At which biaxial strain in its plane does the mean nearest-neighbour distance of VGe2As (single layer) reach 2.4743 Å, within 0.0005 Å? I answer this question with calculations using PBEsol in VASP. Calculations are available only at the following settings: -1, -0.5, 0, +0.5 and +1 %.

A first calculation at 0 % yields 2.4791 Å. The value so far is too high. Since stretching a crystal usually moves its atoms apart, I move to -1 %, which gives 2.4745 Å. That is close enough to 2.4743 Å, and the search is complete.